**Finding the pressure that gives CuScO2 (R-3m) a chosen change in volume per atom**

Which pressure brings the change in volume per atom of CuScO2 (R-3m) to -4.1 %, give or take 0.2 %? Runs with CHGNet 0.3.0 in the chgnet package settle it. The available runs cover 1.5, 3, 4.5 and 6 GPa and nothing in between.

Starting from 4.5 GPa, the calculation gives -3.7 %. To see which way the value moves after a first result that is too high, we add a run at 6 GPa and obtain -4.8 %. Between 4.5 GPa and 6 GPa, neighbours among the available settings, the results bracket the target of -4.1 % without either landing inside the tolerance. 4.5 GPa comes closest, at -3.7 %. Linear interpolation places the target at about 5.0 GPa.